The volume per atom of CsCl (rock salt) should come to 42.44 Å³, within 0.10 Å³. The question is which biaxial strain in the (001) plane achieves this. Runs with PBEsol in VASP are used to find out. Only -2, -1, 0, +1 and +2 % can be used. Other settings are not available for runs.

The search starts at 0 %. The result is 41.07 Å³.

So far the result is too low. Since stretching a crystal usually gives it more volume, the search moves to +1 %. That run gives 41.77 Å³.

The last two runs suggest, on a straight line, a setting of about +2.0 %. The nearest available one is +2 %. At +2 %, the value is 42.48 Å³.

The target is met. The search ends here, after three runs.